At which biaxial strain in the (010) plane does the strain normal to the plane of Sc3Al4GaN8 (Cm) reach -1.5 %, within 0.2 %? HSE06 calculations in VASP are used to find out. No settings other than -2, -1, +1 and +2 % can be run.

The first run, at +1 %, gives -0.8 %. The value so far is too high. Since a crystal that is stretched in a plane usually gets thinner across it, the next run uses +2 %, which gives -1.4 %. This meets the target: at +2 % the value is -1.4 %, after two runs.